**Matching a chosen density of states near the Fermi level within crystals of two elements**

We are looking for a crystal with a density of states near the Fermi level of 1.30 states/eV per atom, give or take 0.03 states/eV per atom, among 11 crystals of two elements. Each candidate is calculated in turn with PBE, using PySCF. The crystal structures had been relaxed beforehand with r2SCAN.

For guidance, the known mean atomic mass of each candidate:

```
candidate    structure  mean atomic mass (u)
Si3Sn             P3m1                 50.74
HfW               R-3m                181.17
CdTe         rock salt                120.00
PtRu9            P-6m2                110.47
TiC           P6_3/mmc                 29.94
BP           rock salt                 20.89
AlRh         CsCl type                 64.95
Ge5Pb3              Pm                123.09
Ta3Ge5          P4/mmm                113.25
PdSb       zinc blende                114.09
SiC               Pmm2                 20.05
```

Earlier results for crystals of two elements show that those with a higher mean atomic mass mostly have a higher density of states near the Fermi level, which guides the choice here.

Starting with Si3Sn: 0.08 states/eV per atom.

Too low. Moving to a higher mean atomic mass, we try Ge5Pb3 (123.09 u), which gives 0.31 states/eV per atom.

Since that is too low, HfW is run next for its higher mean atomic mass (181.17 u). It gives 1.31 states/eV per atom.

That matches the target of 1.30 states/eV per atom. Search closed after three runs.